Mean nearest-neighbour distance across crystals that contain tellurium: a search for a target value

Which of 11 crystals that contain tellurium has a mean nearest-neighbour distance of 2.980 Å, within 0.020 Å? We calculate the mean nearest-neighbour distance candidate by candidate with optB88-vdW in VASP 6.6.1.

The candidates and their known mean atomic mass are:

| candidate | mean atomic mass (u) |
|---|---|
| Sc2GeTe4 (R3m) | 96 |
| AlGaCuAgTe4 (I-4) | 97 |
| GeBiSbTe4 (I-4m2) | 131 |
| Mg2Hg2TeSe2S (Pm) | 96 |
| YInGe2Te5 (P3m1) | 110 |
| Al2CuAgTe4 (I-42m) | 92 |
| Zn5SnTeSe5 (P3m1) | 81 |
| Sn4TeSe2S (P4/mmm) | 99 |
| Zn4TeSe3 (P-43m) | 78 |
| BTe (R-3m) | 69 |
| Cu3GeTe (Pmmm) | 78 |

Among crystals that contain tellurium, a higher mean atomic mass mostly goes with a larger mean nearest-neighbour distance, according to earlier results. We use this to pick the next candidate. The first candidate is Cu3GeTe, and its mean nearest-neighbour distance comes out as 2.467 Å. This is too low, so we take a crystal with a higher mean atomic mass next: YInGe2Te5, whose mean atomic mass is 110 u. It gives 2.979 Å. The value meets the target of 2.980 Å within the tolerance, so this crystal is the one we want.